Among 8 films with (100) faces, one with an ionisation energy of 10.8 eV, within 0.1 eV, was sought. Each candidate was calculated in turn with HSE06@PBE in GPAW 26.7.0. The crystal structures had been relaxed with PBE before these calculations.

Before the search, the band gap of each candidate was already known from earlier calculations:

```
candidate      crystal structure    film  band gap (eV)
CO2(100)                P4_12_12   8.2 Å           7.31
SrI2(100)                   Pnma   6.3 Å           4.91
ZnCd2Se3(100)              I-4m2   8.5 Å           2.19
GaAlP2(100)                P-4m2  17.5 Å           1.87
Sr4Sb2O(100)              I4/mmm  10.0 Å           0.87
In2SeS(100)               Pmn2_1   8.2 Å           2.05
CdSO4(100)                Pmn2_1  16.4 Å           4.63
Al5As2P3(100)               Imm2   7.9 Å           2.06
```

Among films with (100) faces, a larger band gap mostly went with a higher ionisation energy in earlier results, and the search made use of this.

First, GaAlP2(100) was calculated, giving 6.0 eV. The value fell short of the target, so the search moved to a larger band gap, taking CO2(100) (7.31 eV). It gave 10.8 eV. The search ended here, since this crystal was the one being looked for.